A target formation energy among crystals that contain lanthanum

The question is which of 11 crystals that contain lanthanum has a formation energy of -1.5587 eV/atom, within 0.1000 eV/atom. We calculate the formation energy one candidate at a time, with PBEsol in Quantum ESPRESSO. The table below gives the volume per atom of the candidates, as found in earlier calculations.

| candidate | volume per atom (Å³) |
|---|---|
| LaNi2SiGe (I4mm) | 16.4 |
| La2TaNbO8 (P2) | 13.5 |
| LaSc3N4 (P-43m) | 15.8 |
| LaAlCu2O4 (C2/m) | 13.7 |
| LaIr2 (cubic Laves) | 18.6 |
| La3Al2RuO9 (P4/mmm) | 11.2 |
| La2SO6 (C2/c) | 13.5 |
| La3ZnO4 (P-43m) | 22.0 |
| LaAl2Pb2 (P-3m1) | 27.6 |
| LaTiO3 (P3m1) | 12.9 |
| LaZn5 (P6/mmm) | 17.3 |

We are guided by earlier results for crystals that contain lanthanum, in which those with a larger volume per atom mostly show a higher formation energy.

1. The search begins with LaZn5, whose formation energy turns out to be -0.3065 eV/atom.
2. That is too high, so we turn to a crystal with a smaller volume per atom: LaTiO3, whose volume per atom is 12.9 Å³. It gives -2.9496 eV/atom.
3. Treating the last two results as lying on a straight line, we expect the target near a volume per atom of 15.2 Å³. We take LaSc3N4, whose volume per atom of 15.8 Å³ is closest, and get -1.5584 eV/atom.

So this is the crystal in question, and no further candidates need to be checked.